So, for AlGa3O6 (Cm): which strain along [100] under uniaxial stress brings its minimum direct gap to 4.475 eV, to within 0.008 eV? We'll work it out with HSE06@PBE, using GPAW. Before any of this, the crystal structures were relaxed using PBEsol. The runs are limited to 0, +1.2, +2.4 and +3.6 %, with nothing in between.

We start at 0 % and get 4.525 eV. Too high on the first try, and that was at the end of the range, so there is nothing further in that direction. We go to +2.4 %, which comes out at 4.426 eV. From a straight line through the last two runs, the target should be around +1.2 %. We run at +1.2 %, the nearest available setting, and get 4.479 eV. So we're within the tolerance, and that ends the search.